Finding a match for a given shear modulus in crystals of space group P-4m2

There are 13 crystals of space group P-4m2. We need one with a shear modulus of 25.32 GPa within 3.00 GPa. Each candidate is run separately with PET-MAD-S 1.6 in UPET.

The candidates and their mean nearest-neighbour distance, as found in earlier calculations, are as follows.

| candidate | mean nearest-neighbour distance (Å) |
|---|---|
| Al3Ga3Cu2 | 2.733 |
| Al3Ga3Ag2 | 2.837 |
| Al4Bi3As | 2.665 |
| Nb5VSn2 | 2.695 |
| Al3GaSb4 | 2.672 |
| Si3C | 2.045 |
| In5TlBi6 | 3.115 |
| Zr2GaSb3 | 2.924 |
| Co2NF | 1.848 |
| SnPb3 | 2.939 |
| ScAlN2 | 1.967 |
| TaSiC2 | 1.960 |
| Ba2HI2F | 2.997 |

The choice follows a trend seen in earlier results. For crystals of space group P-4m2, those with a larger mean nearest-neighbour distance mostly have a lower shear modulus.

1. In5TlBi6 is calculated first and gives 7.94 GPa.
2. Too low, so we look for a smaller mean nearest-neighbour distance. Al3Ga3Ag2 has 2.837 Å. It gives 12.27 GPa.
3. A straight line through the last two results puts the target at a mean nearest-neighbour distance of about 1.999 Å. Of those left, ScAlN2 comes nearest (1.967 Å). It gives 68.39 GPa.
4. A linear estimate puts the target at about 2.635 Å in mean nearest-neighbour distance. The nearest candidate left is Al4Bi3As, with 2.665 Å. Result: 29.30 GPa.
5. Linear estimate from the last two results: mean nearest-neighbour distance near 2.736 Å. Closest remaining candidate: Al3Ga3Cu2, at 2.733 Å. Result: 20.17 GPa.
6. Below target. Next candidate: Al3GaSb4, whose mean nearest-neighbour distance is smaller at 2.672 Å. Result: 26.66 GPa.

This crystal fits the target 25.32 GPa. The search ends here, after six runs.